Goal: find, among 12 crystals of space group P6/mmm, a crystal whose shear modulus is within 9 GPa of 207 GPa. The shear modulus of each candidate is calculated separately with PBE in GPAW. Values of formation energy from earlier calculations are available for all candidates and are shown in the following table.

```
candidate	formation energy (eV/atom)
WO3	-2.124
TaB2	-0.653
Li2La	0.110
Li2Ag	-0.179
HfBe5	-0.230
VB2	-0.729
TiB2	-1.056
BaSi2	-0.330
YGa2	-0.648
ZrBe5	-0.249
ZnBe5	0.131
Ag2Hg	0.094
```

For crystals of space group P6/mmm, earlier results indicate that the shear modulus is mostly lower where the formation energy is higher. The choice of candidates follows this trend.

1. First, Li2Ag is calculated. Its shear modulus is 14 GPa.
2. Since the value is below the target, the next candidate has a lower formation energy: TiB2 at −1.056 eV/atom, giving 258 GPa.
3. The last two results, on a straight line, place the target near a formation energy of −0.873 eV/atom. We take VB2, the closest of the rest at −0.729 eV/atom, and obtain 239 GPa.
4. A straight line through the last two results puts the target at a formation energy of about −0.178 eV/atom. Of the remaining crystals, HfBe5 comes nearest (−0.230 eV/atom) and gives 116 GPa.
5. Joining the last two results by a straight line gives a formation energy of roughly −0.599 eV/atom. Among those left, YGa2 is nearest at −0.648 eV/atom. It yields 50 GPa.
6. For YGa2, the rule of thumb fails: the result moved away from the target. The formation energy alone does not settle the matter, so the search goes on. Since the value is below the target, the next candidate has a lower formation energy: TaB2 at −0.653 eV/atom, giving 202 GPa.

This crystal meets the target of 207 GPa, and the search stops here.